### The volume per atom of Zr2SN2 (P6_3/mmc) as a function of pressure, and where it meets the target

The aim here is a volume per atom of 14.223 Å³ for Zr2SN2 (P6_3/mmc), accurate to 0.020 Å³, and the setting to vary is the pressure. All runs use PBEsol in SIESTA 5.4.2. We should keep in mind that runs can only be made at the following settings: 0, 1.5, 3 and 4.5 GPa.

Starting at 0 GPa, we find 14.293 Å³.

The value so far is too high. Since pressure lowers the volume per atom, the next setting should lie on the side this indicates, and so we take 1.5 GPa, which gives 14.174 Å³.

No setting delivers a result within the tolerance. The target of 14.223 Å³ is bracketed by the adjacent settings 0 GPa and 1.5 GPa, but neither one is close enough. We therefore report 1.5 GPa, with 14.174 Å³, as the nearest, and note that a linear estimate puts the target at about 0.9 GPa.